# Search for a target maximum atomic spin moment among films that contain arsenic

This section identifies which of 8 films that contain arsenic has a maximum atomic spin moment of 3.918 μB, within 0.040 μB. The maximum atomic spin moment is calculated for one candidate at a time with PBE in VASP. Before these calculations, the structures had been relaxed using PBEsol.

The density of states near the Fermi level of every candidate is known from earlier calculations and is given in the following table.

```
candidate        crystal structure                    film  DOS within 0.2 eV of the Fermi level (states/eV per atom)
CrPdSbAs(10-10)                  –  7 Å, As at the surface                                                      0.541
Mn3AsP2(100)                     –  8 Å, As at the surface                                                      0.774
RbFe2As2(101)               I4/mmm                   7.2 Å                                                      0.746
CsFe2As2(101)               I4/mmm                   7.2 Å                                                      0.760
MnPtAs(110)           half-Heusler                   8.4 Å                                                      0.380
KFe2As2(101)                I4/mmm                   7.1 Å                                                      0.736
MnAs(100)                     Pnma                  10.8 Å                                                      0.528
LiMnAs(100)                 P4/nmm                   3.8 Å                                                      0.723
```

Earlier results for films that contain arsenic show that those with a higher density of states near the Fermi level mostly have a smaller maximum atomic spin moment. This trend guides the choice of candidates. Calculated first, CrPdSbAs(10-10) has a maximum atomic spin moment of 2.879 μB. As the result falls short of the target, the next candidate has a lower density of states near the Fermi level. This is MnPtAs(110), at 0.380 states/eV per atom, which gives 3.905 μB. This crystal thus meets the target of 3.918 μB within the tolerance and ends the search after two runs.